The target is a minimum direct gap of 2.20 eV for SnO2 (rutile), within 0.02 eV. The corresponding thickness of a film with (100) faces is located by a sequence of r2SCAN calculations in VASP 6.6.1. The set of settings at which runs are possible is limited to 4.8, 7.3, 9.7 and 12.1 Å.

A first calculation at 4.8 Å gives 2.46 eV. The search began at an extreme of the available settings. The value obtained there was too high, which leaves only settings on one side. Of these, 9.7 Å is taken next and gives 2.20 eV. The target, 2.20 eV, is thus reached within the tolerance after two runs.